Screening films that contain arsenic by maximum atomic spin moment

Among 8 films that contain arsenic, the aim was a maximum atomic spin moment of 3.82 μB to within 0.04 μB. Each candidate was calculated in turn with PBE in SIESTA. Before these calculations, the crystal structures were relaxed with PBEsol.

The density of states near the Fermi level of each candidate was known from earlier calculations:

| candidate | crystal structure | film | DOS within 0.2 eV of the Fermi level (states/eV per atom) |
|---|---|---|---|
| BaCr2As2(101) | I4/mmm | 3.8 Å | 0.29 |
| V3AsP2(10-10) | – | 8 Å, As at the surface | 0.82 |
| CsFe2SiAs(100) | I4mm | 7.3 Å | 0.76 |
| Ba3Mn6As2P4(101) | – | 11 Å, As at the surface | 0.69 |
| LiMnAs(100) | P4/nmm | 7.6 Å | 0.50 |
| KFe2As2(101) | I4/mmm | 7.1 Å | 0.77 |
| MnAs(100) | Pnma | 5.4 Å | 0.66 |
| RbFe2As2(101) | I4/mmm | 3.6 Å | 0.66 |

Earlier results for films that contain arsenic showed that those with a higher density of states near the Fermi level mostly had a smaller maximum atomic spin moment, and this guided the choice.

The maximum atomic spin moment of KFe2As2(101), the first candidate, was 2.30 μB. The result was below the target, so MnAs(100) came next, at a lower density of states near the Fermi level of 0.66 states/eV per atom. It gave 3.33 μB. Since the result was too low, we chose LiMnAs(100), with a lower density of states near the Fermi level of 0.50 states/eV per atom. It gave 3.26 μB. Contrary to the rule of thumb, LiMnAs(100) took the result further from the target. The density of states near the Fermi level alone did not decide the outcome, and we continued. To bring the value up, we picked BaCr2As2(101), with a lower density of states near the Fermi level of 0.29 states/eV per atom, and obtained 3.81 μB. This was the crystal being looked for, and the search ended there.